The aim of this series is to determine at which pressure the minimum direct gap of WMoO6 (Amm2) reaches 3.017 eV, within 0.009 eV. Calculations with GLLB-SC in GPAW 26.7.0 are used to answer this. Structural relaxation had been carried out in advance with PBE, and the resulting geometries were used as given. The runs are restricted to 0, 1.5, 3, 4.5 and 6 GPa, and no other settings are available.

The initial run was made at 3 GPa and produced 2.898 eV. To determine the direction of change, given that the value is too low, a second run was made at 0 GPa. It produced 3.018 eV. The search is therefore complete: 0 GPa gives 3.018 eV, which meets the target. If the runs are interpolated, 3.017 eV exactly is expected at approximately 0.02 GPa.